## The lattice parameter a across crystals of space group R3 that contain platinum and how to locate a target value

Which of these 9 crystals of space group R3 that contain platinum has a lattice parameter a of 7.259 Å, within 0.030 Å? We calculate the lattice parameter a with PET-OMAD-S in UPET, one candidate at a time. We do know one thing in advance: the mean atomic mass of each candidate, listed below.

```
candidate   mean atomic mass (u)
Ta3Nb3GaPt                 135.8
Al3Pd3PtGe                  83.5
Co3PtSi4                    60.5
Al4NiPt3                    94.0
Al4Ni3Pt                    59.9
Ni3PtSi4                    60.4
Pt3TeSe3S2                 112.7
Nb3AlPtMo3                  98.6
Pt4As7N                    109.9
```

The search is guided by a trend seen in earlier results for crystals of space group R3 that contain platinum, where a higher mean atomic mass mostly goes with a larger lattice parameter a.

The search starts at Pt3TeSe3S2, and the lattice parameter a we obtain is 6.476 Å. The result is below the target, so the next candidate should have a higher mean atomic mass. We take Ta3Nb3GaPt, whose mean atomic mass is 135.8 u, and get 7.252 Å. This result agrees with 7.259 Å within the tolerance, and the search ends with this crystal after two runs.